## Target minimum direct gap within a set of crystals of three elements

Which of 14 crystals of three elements has a minimum direct gap of 2.454 eV, within 0.100 eV? We calculate the minimum direct gap for one candidate at a time, with HSE06 in the unnamed code. The crystal structures were relaxed beforehand with rVV10. Each candidate's mean atomic mass is known beforehand:

```
candidate  structure  mean atomic mass (u)
Y2Ge2Te5       P-3m1                   107
WMoO6         Pmc2_1                    47
ZnPbO2          Pmma                    76
MgGeO2        P4/nmm                    32
WMo3O12           Pm                    41
CdHgS2         P-6m2                    94
Sc2SnTe4        R-3m                   103
CrMoO6            Pm                    30
CdSn3O4         P4mm                    67
ZrHf3S8        P-3m1                    74
ZnSn3O4         P4mm                    61
Sb2TeSe         P3m1                   113
AlB3P4          Amm2                    23
CrWS4          P-6m2                    61
```

Earlier results show that for crystals of three elements the mean atomic mass and the minimum direct gap mostly move in opposite directions: a higher mean atomic mass, a smaller minimum direct gap. The choice follows this rule.

The first candidate is Sb2TeSe, with a minimum direct gap of 0.231 eV. The value falls short, so we choose a lower mean atomic mass. WMo3O12, with 41 u, gives 3.585 eV. A straight line through the last two results puts the target at a mean atomic mass of about 65 u. Of the remaining candidates, CdSn3O4 comes nearest (67 u) and gives 1.968 eV. Below target. The next candidate, WMoO6, has a lower mean atomic mass of 47 u and gives 3.627 eV. Above target. The next candidate, ZnSn3O4, has a higher mean atomic mass of 61 u and gives 2.390 eV. With the target, 2.454 eV, met, this is the crystal sought. The search ends after five runs.